A search among crystals of space group P6_3/mmc for a given band gap

Which of 10 crystals of space group P6_3/mmc has a band gap of 5.396 eV, within 0.100 eV? The band gap is calculated with PBEsol in FLEUR, one candidate at a time. Prior to these calculations, the structures were relaxed with PBE.

The candidates and their known mean atomic mass are as follows.

```
candidate	mean atomic mass (u)
LuYO3	62.37
MnZn3	62.77
LaTiGe3	80.93
Ta2Sb	161.22
VMoN2	43.73
WMoN2	76.95
ScInO3	41.55
GaInO3	46.51
WN2	70.62
CaClF	31.51
```

In earlier results for crystals of space group P6_3/mmc, the band gap is mostly smaller when the mean atomic mass is higher. This relation is used to select the next candidate. Candidate 1 is LaTiGe3, and the result is 0.000 eV. This is below the target, so the next candidate has a lower mean atomic mass: CaClF, with a mean atomic mass of 31.51 u. It gives 5.403 eV. This lies inside the tolerance, which identifies this crystal as the one sought.